The aim of this search is to find the strain along [11-20] under uniaxial stress at which the volume per atom of Ta5N6 (P6_3/mcm) reaches 11.244 Å³, within 0.006 Å³. Each setting is checked by a calculation with PBE in VASP. No runs can be made between the listed settings, which are -0.5, 0, +0.5 and +1 %.

The first run, at +0.5 %, gives 11.228 Å³. The value obtained so far is too low. Because stretching a crystal usually gives it more volume, the search moves to +1 %, which gives 11.256 Å³. No available setting meets the tolerance. The target of 11.244 Å³ lies between the results of the neighbouring settings +0.5 % and +1 %, but both miss it by too much. Of the two, +1 % comes closest with 11.256 Å³, and linear interpolation places the target at roughly +0.79 %.